## Screening crystals of four elements for a target mean nearest-neighbour distance

The search covers 8 crystals of four elements. The target is a mean nearest-neighbour distance of 2.65 Å with a tolerance of 0.02 Å, and each candidate is calculated singly with PET-OMAD-S in UPET 0.3.1.

The following table gives the known mean atomic mass of each candidate.

```
candidate   structure  mean atomic mass (u)
Zn2Be2Te3S         Cm                 70.46
CaMgCdSb2        P3m1                 84.06
LiBe2GePb      P4/nmm                 60.96
AlAg2Ru2As       P4mm                 86.63
Cu2AuPdSn2       Cmcm                111.32
BeAg2SiS4          P1                 47.63
ZrHfTa2W2        Pmma                166.55
Sn2Pb6SeS7       Imm2                111.50
```

For crystals of four elements, those with a higher mean atomic mass have mostly shown a larger mean nearest-neighbour distance in earlier results. The choice of the next candidate follows this pattern.

The calculation begins with BeAg2SiS4 and yields 2.19 Å. Too low a value calls for a higher mean atomic mass. The candidate Cu2AuPdSn2, with 111.32 u, is calculated next and gives 2.65 Å. This crystal meets the target of 2.65 Å within the tolerance. Two runs were needed in total.